The task was to set the biaxial strain in the (100) plane so that SnS (Pnma) had a density of 4.69 g/cm³, within 0.02 g/cm³. Calculations with rVV10 in the unnamed plane-wave code answered it. Runs were possible only at -2.4, -1.2, 0, +1.2 and +2.4 %.

At 0 %, the first run gave 4.83 g/cm³. We had a value that was too high. The physics was clear: stretching a crystal usually lowers its density. So +1.2 % came next. Its result was 4.76 g/cm³. The linear estimate from the last two runs was about +2.4 %. The nearest setting we could use was +2.4 %. There the value was 4.68 g/cm³. The target was 4.69 g/cm³, and this result fell within the tolerance. The search ended.

Here is the full record of runs, from first to last.

| strain (%) | density (g/cm³) |
|---|---|
| 0 | 4.83 |
| 1.2 | 4.76 |
| 2.4 | 4.68 |